We search for the pressure at which the volume per atom of TaV2 (cubic Laves) reaches 14.75 Å³ within 0.02 Å³, computing each run with PBE in GPAW 26.7.0. We restrict the calculations to the settings 0, 2, 4 and 6 GPa, since the setup admits no others.

At 0 GPa, the first calculation yields 15.20 Å³. The current value is too high. Since pressure lowers the volume per atom, the search moves to 4 GPa, which gives 14.90 Å³. A straight line through the two latest runs points to about 6.0 GPa. The closest available setting, 6 GPa, returns 14.76 Å³. This is close enough to the target of 14.75 Å³, and the protocol ends after three runs.